The task was to find the pressure at which the density of SiGe2C (Pmm2) reached 4.625 g/cm³, within 0.020 g/cm³. This was answered with calculations using PET-OMat-S in UPET 0.3.1. Only the settings 0, 2.5, 5 and 7.5 GPa were accessible to the calculations.

A first run was made at 0 GPa. It gave 4.512 g/cm³. The next setting followed from physics: pressure raises the density. As the value was too low, we ran 2.5 GPa, which gave 4.625 g/cm³. This met the requirement, and no further runs were made.